To find, among 15 crystals of two elements, the one with a volume per atom of 20.85 Å³, within 1.00 Å³, I calculated the candidates one by one using r2SCAN+D3(BJ) in VASP.

I started from the known mean atomic mass of each candidate, listed in the table below.

| candidate | structure | mean atomic mass (u) |
|---|---|---|
| HgTe | P3_221 | 164.1 |
| Sb8Se9 | R-3m | 99.1 |
| SiI3 | C2/m | 102.2 |
| SiP | R-3m | 29.5 |
| SiSe2 | C222_1 | 62.0 |
| LiC | WC type | 9.5 |
| YCl | R-3m | 62.2 |
| SbS2 | C2/m | 62.0 |
| PtTe2 | CdI2 type | 150.1 |
| PtP2 | CdI2 type | 85.7 |
| GeS2 | Ibam | 45.6 |
| BeS | NiAs type | 20.5 |
| SiC | P6_3mc | 20.0 |
| In2Te5 | Cmc2_1 | 123.9 |
| ZrSe2 | fluorite | 83.1 |

The choice was guided by earlier results for crystals of two elements, where those with a higher mean atomic mass mostly also have a larger volume per atom. To begin with I took Sb8Se9, which gave 27.58 Å³. This was too high, which called for a lower mean atomic mass. I chose YCl at 62.2 u, and the result was 27.96 Å³. The rule of thumb failed for YCl, whose result lay further from the target, so the mean atomic mass alone does not settle it. The search continued from that point. Being too high, the result pointed to a crystal with a lower mean atomic mass. That was SiP, at 29.5 u, with a result of 20.18 Å³. That makes this crystal the one being looked for, and the search stops here.